Which of 11 crystals that contain molybdenum has a density of states near the Fermi level of 0.33 states/eV per atom, within 0.02 states/eV per atom? To answer this, the density of states near the Fermi level is calculated for one candidate at a time with WC in Elk. Before these calculations, all structures had been relaxed using r2SCAN. Known values of the mean atomic mass for all candidates appear in the table below.

```
candidate           mean atomic mass (u)
NbMoN2 (P-3m1)                      54.2
TiMoSi2 (Pmm2)                      50.0
WMoSi4 (P4/mmm)                     65.4
Ti3MoSi2Ge2 (Pmm2)                  55.1
Pt3Mo (I4/mmm)                     170.3
NbMo2 (CdI2 type)                   94.9
WMo3 (R-3m)                        117.9
AlMoN2 (P-3m1)                      37.7
Ti2NiMo (P4/mmm)                    62.6
MoB2 (P6/mmm)                       39.2
CuIrMo2 (Pmm2)                     111.9
```

Earlier results for crystals that contain molybdenum show that those with a higher mean atomic mass mostly have a higher density of states near the Fermi level, and this guides the choice.

As a starting point, Pt3Mo is calculated, giving a density of states near the Fermi level of 0.78 states/eV per atom.

Because the last result is too high, NbMo2 is chosen next for its lower mean atomic mass, 94.9 u. It yields 0.55 states/eV per atom.

Since the result exceeds the target, the next candidate is Ti3MoSi2Ge2, with a lower mean atomic mass of 55.1 u. Its result is 0.54 states/eV per atom.

Too high a result leads to AlMoN2, a candidate with a lower mean atomic mass (37.7 u). The calculation gives 0.29 states/eV per atom.

The last two results, on a straight line, point to a mean atomic mass near 40.5 u. Among the candidates not yet calculated, MoB2 (39.2 u) lies nearest and gives 0.50 states/eV per atom.

The search ended without a match. Based on the results gathered and the rule that guided the search, the wanted crystal was expected to have a mean atomic mass between 37.7 u and 39.2 u, yet none of the untried candidates fell within that range. The closest result was that of AlMoN2, at 0.29 states/eV per atom.